Which of 8 point defects in crystals that contain niobium has a defect formation energy of 3.08 eV, within 0.08 eV? The candidates are calculated one by one with PBEsol in GPAW.

The following table lists the outward shift of the neighbours of the candidates, taken from earlier calculations.

```
candidate,crystal structure,defect,mean outward shift of neighbours (Å)
Ti3NbSi2C2,Pmm2,"Ti vacancy (site 1 of 3), cell of 31 atoms",0.188
TaNbC,P3m1,"Ta vacancy, cell of 26 atoms",0.078
NbMoGe4,Pmc2_1,"Mo vacancy, cell of 23 atoms",-0.019
TaNb2Al9,Immm,"Al vacancy (site 4 of 4), cell of 35 atoms",-0.027
Ta2NbSi6,C222,"Si-on-Ta antisite, cell of 36 atoms",0.004
TaNb2N3,R32,"Ta vacancy, −1% biaxial strain in the (0001) plane, cell of 23 atoms",0.115
TaNbC2,P-6m2,"Nb vacancy, cell of 35 atoms",0.172
Nb6AlIn,Pm-3,"Al vacancy, cell of 31 atoms",0.028
```

Within point defects in crystals that contain niobium, earlier results show a higher defect formation energy mostly accompanying a larger outward shift of the neighbours, which guides the selection. Starting with the Si-on-Ta antisite in Ta2NbSi6, the calculation gives a defect formation energy of 4.22 eV. This is too high, so a crystal with a smaller outward shift of the neighbours is taken next: the Al vacancy in TaNb2Al9, whose outward shift of the neighbours is -0.027 Å. It gives 2.30 eV. A straight line through the last two results puts the target at an outward shift of the neighbours of about -0.014 Å. The Mo vacancy in NbMoGe4 comes nearest among those left, at -0.019 Å. It gives 2.52 eV. The search ends here without a match. Taken together with the guiding rule, the results so far place the outward shift of the neighbours of the wanted crystal between -0.019 Å and 0.004 Å, yet none of the untried candidates falls in this interval. The closest result, obtained after three runs, was that of the Mo vacancy in NbMoGe4, at 2.52 eV.